Here the aim is to find, among 14 crystals that contain magnesium, one with a minimum direct gap of 1.55 eV, within 0.20 eV. The calculations use r2SCAN+rVV10 in VASP 6.6.1 and cover one candidate at a time. The structures used here come from an earlier relaxation with r2SCAN. The following table gives the mean atomic mass of every candidate. This property is known in advance.

```
candidate,structure,mean atomic mass (u)
MgZn4S5,R3m,44.6
MgSiAsP,I2_12_12_1,39.6
MgSiN2,R-3m,20.1
CaMgO2,Pmmn,24.1
MgSnO3,R-3,38.2
MgHg4S5,I-4,98.7
MgO2,Pa-3,18.8
MgO,P4_2/mnm,20.2
Mg5SeS4,C2/m,32.9
KMgBi,P4/nmm,90.8
MgZnSi2As4,I-4,55.7
MgTiO3,Cm,24.0
MgCN2,R-3m,16.1
Ba3MgNb2O9,P-3m1,51.1
```

Earlier results for crystals that contain magnesium show that those with a higher mean atomic mass mostly have a smaller minimum direct gap. This guides the choice.

The search starts with MgZn4S5. It gives 2.78 eV. The result is too high. The next candidate is MgZnSi2As4, with a higher mean atomic mass of 55.7 u. It gives 1.44 eV. This is the crystal that was looked for. The search ends here.